Finding the biaxial strain in the (001) plane at which CdF2 (fluorite) has the desired mean nearest-neighbour distance

This search concerns CdF2 (fluorite): which biaxial strain in the (001) plane brings its mean nearest-neighbour distance to 2.380 Å, within 0.001 Å? Each run is a calculation with PBE in SIESTA. Runs can be carried out at the following settings only: 0, +0.75, +1.5 and +2.25 %.

A first run is made at 0 %. It gives 2.357 Å. It is known that stretching a crystal usually moves its atoms apart. With the current value too low, this points to +0.75 % as the next setting, which gives 2.365 Å. From a straight line through the last two points, about +2.16 % is expected to meet the target. The nearest setting is +2.25 %, and it gives 2.379 Å. This is within the tolerance, and the search ends here.